Screening crystals of space group P4/nmm for a given density

Among 10 crystals of space group P4/nmm, we look for a density of 4.64 g/cm³, within 0.20 g/cm³. The density of each candidate is calculated in turn, with rev-vdW-DF2 in VASP 6.6.1.

For every candidate we already know the mean atomic mass, as the following table shows.

```
candidate	mean atomic mass (u)
LiHO	8.0
Bi2S2O	99.6
MgPbO2	65.9
ZnPb2O3	88.0
CdCuO2	52.0
CuPbO2	75.7
GeSnO2	55.8
Sr2FeClO3	44.9
ZnSn2O3	58.5
Ca2FeClO3	31.3
```

Earlier results for crystals of space group P4/nmm show that those with a higher mean atomic mass mostly have a higher density. We use this to guide the choice.

Our first calculation is for Bi2S2O, with a result of 7.53 g/cm³. That is too high, so we turn to a crystal with a lower mean atomic mass: ZnSn2O3, with 58.5 u. It gives 5.61 g/cm³. A linear estimate from the last two results points to a mean atomic mass near 37.7 u. The closest remaining candidate is Ca2FeClO3 (31.3 u), which gives 3.68 g/cm³. A straight line through the last two results puts the target at a mean atomic mass of about 44.8 u. Of the candidates left, Sr2FeClO3 comes nearest, with 44.9 u, and it gives 4.78 g/cm³. This result agrees with 4.64 g/cm³ within the tolerance, and the search ends with this crystal after four runs.